For ZnO (wurtzite), the pressure giving a band gap of 0.79 eV within 0.01 eV is located with PBEsol calculations in Quantum ESPRESSO 7.5. Calculations are available only at 0, 4, 8 and 12 GPa.

The first run, at 4 GPa, gives 0.76 eV.

The value is too low. Since a single run gives no direction, a second run follows at 8 GPa, giving 0.79 eV. This is within tolerance of the target, and the search ends.